At which pressure does the mean nearest-neighbour distance of ZnPb2S3 (P-3m1) come to 2.8277 Å, within 0.0020 Å? This is determined with PBE in VASP. Runs exist for 0, 0.5, 1, 1.5 and 2 GPa and for no other setting.

The first run, at 0 GPa, gives 2.8317 Å.

1 GPa is chosen next because the value is too high and pressure usually brings the atoms closer together. It gives 2.8164 Å.

Since the target falls between the results at 0 GPa and 1 GPa, we run at 0.5 GPa, which lies between them, and obtain 2.8239 Å.

Neither 0 GPa nor 0.5 GPa, which are neighbours among the available settings, gives a result within tolerance, although the target 2.8277 Å lies between their results. Of the two, 0.5 GPa is closer, with 2.8239 Å. A linear estimate places the target at about 0.26 GPa.